This search looks for the thickness of a hydrogen-capped film with (10-10) faces at which the ionisation energy of SiC (wurtzite) equals 5.041 eV within 0.006 eV. Each run is a PBEsol calculation in VASP. Only the following settings can be used for a run: 5.3, 8, 10.7 and 13.3 Å.

At 8 Å, the first calculation yields 4.967 eV. That is too low, and one run does not tell me which way to go, so I make a second run at 5.3 Å. It gives 5.045 eV. The search is complete after two runs, as the result falls within the tolerance.